### Adjusting strain along [11-20] under uniaxial stress to reach a target minimum direct gap in LiNbO3 (R3c)

At which strain along [11-20] under uniaxial stress does the minimum direct gap of LiNbO3 (R3c) reach 3.353 eV, within 0.007 eV? Calculations with LDA in VASP answer the question. The crystal structures had been relaxed with PBE before these calculations. Calculations are available only at 0, +0.8, +1.6 and +2.4 %.

The calculation at 0 %, the first in the series, gives 3.461 eV. At the first setting, which lies at the edge of the range, the value was too high. The search continues on the only side left, with +1.6 %, and the result is 3.357 eV. The run at +1.6 % gives 3.357 eV, which meets the target of 3.353 eV. This ends the search after two runs.